One at a time, 11 crystals of the Cu3Au type are calculated with r2SCAN in VASP until one has a density of 7.6 g/cm³, within 0.4 g/cm³.

Known values of mean atomic mass for the candidates:

| candidate | mean atomic mass (u) |
|---|---|
| Ni3Pt | 93 |
| Pd3Ir | 128 |
| ScIr3 | 155 |
| MgAu3 | 154 |
| LuAl3 | 64 |
| V3Cu | 54 |
| GdSn3 | 128 |
| Ag3Pt | 130 |
| Mn3Sn | 71 |
| ScNi3 | 55 |
| La3Mg | 110 |

In earlier results for crystals of the Cu3Au type, mean atomic mass and density mostly rise together, a higher mean atomic mass coming with a higher density. The next candidate is chosen accordingly.

The search starts with MgAu3: 14.7 g/cm³. This is above the target. A candidate with a lower mean atomic mass should help, and Ni3Pt has one, at 93 u. Its result is 12.9 g/cm³. This is more than the target, which points toward a lower mean atomic mass. V3Cu, with 54 u, gives 7.0 g/cm³. By a straight line through the last two points, the target lies at a mean atomic mass near 58 u. The closest candidate left, ScNi3 at 55 u, yields 7.4 g/cm³. This crystal is the one looked for, found after four runs.